Here the aim was an ionisation energy of 5.420 eV, within 0.090 eV, among 8 films that contain scandium. Each candidate was calculated in turn at the WC level in GPAW. The crystal structures used here had previously been relaxed with PBEsol.

Earlier calculations provide the band gap for every candidate, as given below.

| candidate | crystal structure | film | band gap (eV) |
|---|---|---|---|
| Sc2AlN3(001) | Immm | 18.3 Å | 0.60 |
| Sc3Al2N5(001) | – | 11 Å, Al at the surface | 0.23 |
| Y6Sc3Al3Se4O14(11-20) | – | 8 Å, Se at the surface | 2.50 |
| Y6Sc3Al3S4O14(11-20) | – | 8 Å, S at the surface | 3.08 |
| Y2ScAlO6(11-20) | – | 8 Å, O at the surface | 3.73 |
| ScAlN2(11-20) | P3m1 | 6.7 Å | 2.30 |
| ScAlInN3(010) | Imm2 | 6.7 Å | 1.51 |
| ScAuO2(10-10) | P6_3/mmc | 5.6 Å | 2.46 |

For films that contain scandium, earlier results indicate that the ionisation energy is mostly higher where the band gap is larger. This served as a guide in the search.

1. We began with ScAlN2(11-20), whose ionisation energy comes out as 4.418 eV.
2. The result falls short of the target. Moving to a larger band gap, we calculated Y6Sc3Al3S4O14(11-20) (3.08 eV) and obtained 7.185 eV.
3. From the last two results, a straight line meets the target at a band gap of roughly 2.58 eV. Among those left, Y6Sc3Al3Se4O14(11-20) is nearest with 2.50 eV, and its result is 6.739 eV.
4. Next, ScAuO2(10-10) was chosen for its smaller band gap of 2.46 eV, since the previous value was too high. It yields 5.464 eV.

No other candidates were needed, because this crystal meets the target of 5.420 eV within the tolerance.